### Matching a prescribed Grüneisen parameter within a set of crystals of space group Cm

Among 11 crystals of space group Cm, the aim is to find one with a Grüneisen parameter of 0.61, within 0.02, calculating one candidate at a time with PBEsol in Quantum ESPRESSO. Listed in the following table is the shear modulus of each candidate, as obtained in earlier calculations.

```
candidate	shear modulus (GPa)
CdHgS2	16
ScGaN2	62
Mg2TeSe	12
ScAl3N4	81
GaInN2	74
AlB3N4	220
B2PN	199
Al3SbAsP	37
Cd2TeSe	14
GaAlN2	112
MgZnO2	42
```

Earlier results for crystals of space group Cm show that those with a higher shear modulus mostly have a larger Grüneisen parameter. This guides the choice among the candidates.

A first calculation for Al3SbAsP yields 0.44. To bring the value up, the next candidate is ScAl3N4, whose shear modulus is higher at 81 GPa. The result is 0.70. According to a linear estimate from the last two results, the target lies at a shear modulus of about 66 GPa. Among those left, ScGaN2 is nearest (62 GPa) and gives 0.96. With ScGaN2, the result departs from the target rather than approaching it, so shear modulus does not account for everything. The search proceeds. With the value too high, MgZnO2 follows, having a lower shear modulus of 42 GPa. It gives 0.60. With this result inside the tolerance, the search among crystals ends after four runs.